Goal: find the pressure at which MgSnH3 (Cmcm) has a lattice parameter b of 11.9717 Å (±0.0400 Å). All runs used PBEsol in VASP. Runs are only available at 0, 2, 4, 6 and 8 GPa.

Starting at 2 GPa: 12.5528 Å. The value is too high, and since pressure usually shortens the lattice parameters, the next run uses 4 GPa. It gives 12.3079 Å. Drawing a straight line through the last two results gives about 6.7 GPa. At 6 GPa, the closest setting, the result is 12.0912 Å. A linear estimate from the last two runs points to about 7.1 GPa, so I ran the nearest setting, 8 GPa: 11.9034 Å. Neither 6 GPa nor 8 GPa gets within the tolerance of the target, although 11.9717 Å lies between their results and no setting exists between them. 8 GPa is closest with 11.9034 Å, and interpolating between the two gives about 7.3 GPa.